## Choice of the pressure for a prescribed lattice parameter c of SrSnO3 (I4/mcm)

Calculations with r2SCAN (VASP) are used to find the pressure that brings the lattice parameter c of SrSnO3 (I4/mcm) to 8.2184 Å, within 0.0040 Å. Calculations are available only at the following settings: 0, 1.5, 3 and 6 GPa.

The first run, at 3 GPa, gives 8.2017 Å.

The current value is too low. Since pressure usually shortens the lattice parameters, the next run uses 0 GPa and gives 8.2407 Å.

Taking the last two results as linear gives about 1.7 GPa for the target. The nearest available setting is 1.5 GPa, with 8.2207 Å.

With this result inside the tolerance, the search concludes after three runs.